At which biaxial strain in the (001) plane does the density of BaZrHfPbO6 (Pmmm) reach 7.93 g/cm³, within 0.02 g/cm³? Calculations with PBEsol in Quantum ESPRESSO are used to answer this question. Within this study, a crystal can be computed at -1.5, 0, +1.5 and +3 % only.

A first calculation at 0 % yields 8.24 g/cm³.

It is well established that stretching a crystal usually lowers its density. As the current result was too high, the setting +3 % was the sensible next choice, and it returned 7.94 g/cm³.

This meets the target within the tolerance, and two runs were needed in all.